Which biaxial strain in the (0001) plane gives GaSb (wurtzite) the in-plane stress we want?

Using r2SCAN in GPAW, I look for the biaxial strain in the (0001) plane at which the in-plane stress of GaSb (wurtzite) equals 0.914 GPa, within 0.100 GPa. I can only run the calculations at -1, -0.5, +0.5 and +1 %, so the answer must be picked from these settings.

I begin with +1 %, which yields 1.271 GPa.

The value so far is too high. Since more stretching needs more tensile stress, I know which side to search on, and I try −0.5 % next. It gives −0.678 GPa.

I fit a straight line to the last two runs and read off about +0.73 %. The run at +0.5 %, the nearest available setting, gives 0.649 GPa.

Neither +0.5 % nor +1 % gives a result within the tolerance, although they are neighbours and 0.914 GPa lies between their results. There is no setting in between to try. The closest is +0.5 %, at 0.649 GPa, and a straight line between the two results suggests about +0.71 %.